# Search over biaxial strain in the (0001) plane for a target volume per atom in Si9Ge (R3m)

The aim is to find the biaxial strain in the (0001) plane that brings the volume per atom of Si9Ge (R3m) to 20.04 Å³, within 0.03 Å³. We answer this with Tersoff in LAMMPS. The available settings are limited to -2.25, -1.5, -0.75 and 0 %.

The first run, at −2.25 %, gives 19.62 Å³. We know that stretching a crystal usually gives it more volume. As the present value is too low, the search continues with −0.75 % and obtains 20.05 Å³. This value is within the tolerance, which ends the search.